The goal is to find, among 12 crystals that contain vanadium, one with a density of states near the Fermi level of 1.65 states/eV per atom to within 0.05 states/eV per atom. We compute the density of states near the Fermi level candidate by candidate, using BLYP in SIESTA 5.4.2. Earlier calculations have the volume per atom for all the candidates, listed below.

\begin{tabular}{lr}
\hline
candidate & volume per atom (Å³) \\
\hline
NbVO4 (Cmmm) & 11.534 \\
HfVO4 (Cmmm) & 11.752 \\
VRuO4 (Cmmm) & 10.642 \\
VO2 (P4\_2/mnm) & 10.262 \\
K2VCS (P-6m2) & 24.330 \\
V3Ga (Pm-3n) & 14.224 \\
TiVO4 (Cmmm) & 10.662 \\
V3Si (Pm-3n) & 13.590 \\
VIr (P4/mmm) & 14.448 \\
VAu2CS (P-6m2) & 18.230 \\
VB2 (P6/mmm) & 8.229 \\
V3CrO6 (R3) & 10.324 \\
\hline
\end{tabular}

So for crystals that contain vanadium, earlier results say the volume per atom and the density of states near the Fermi level mostly rise together. A larger volume per atom tends to mean a higher density of states near the Fermi level, and we pick on that basis.

The search opens with V3Ga, with a density of states near the Fermi level of 1.96 states/eV per atom. That is too high, so a crystal with a smaller volume per atom comes next: NbVO4, with a volume per atom of 11.534 Å³. It gives 0.61 states/eV per atom. Taking a straight line through the last two results, the target lands at a volume per atom near 13.606 Å³, so we try V3Si, at 13.590 Å³, and get 1.64 states/eV per atom. This is the crystal that meets 1.65 states/eV per atom, and we stop.